I looked for the biaxial strain in the (0001) plane at which the volume per atom of MoSe2 (P6_3/mmc) reaches 19.2 Å³, within 0.1 Å³, by calculating it with LDA in CP2K. Only -3, -2, -1 and 0 % can be used as settings.

Starting at 0 %, I obtain 19.7 Å³. The value so far is too high. Since stretching a crystal usually gives it more volume, I moved to −2 %, which gave 19.1 Å³. That is close enough to the target of 19.2 Å³, and no further runs were needed. By interpolation between the runs, the value of exactly 19.2 Å³ corresponds to roughly −1.67 %.